Searching crystals of the CsCl type for a crystal with a wanted elastic constant C12

Using CP2K 2026.2 with optB88-vdW, we calculate the elastic constant C12 of 12 crystals of the CsCl type, one at a time, until one reaches 97 GPa within 4 GPa. For each candidate, the volume per atom is already known from earlier calculations:

```
candidate  volume per atom (Å³)
YAl                       23.46
YCd                       26.28
ScPt                      17.86
YAg                       24.00
AlRu                      13.56
HfRu                      16.94
ScAg                      20.22
ZrZn                      18.73
LaAg                      28.30
HfZn                      18.02
ZnNi                      12.13
CdAg                      19.83
```

Since earlier results for crystals of the CsCl type mostly pair a larger volume per atom with a lower elastic constant C12, we choose candidates accordingly. Starting with AlRu, we obtain an elastic constant C12 of 144 GPa. To bring the value down, the search moves to a larger volume per atom and takes CdAg (19.83 Å³), which gives 72 GPa. Drawing a straight line through the latest two results gives a volume per atom of about 17.65 Å³. We calculate ScPt (17.86 Å³) and obtain 123 GPa. Fitting a straight line to the last two results gives a volume per atom near 18.86 Å³. Running ZrZn, at 18.73 Å³, yields 94 GPa. With this result the crystal meets the target of 97 GPa, and we stop after four runs.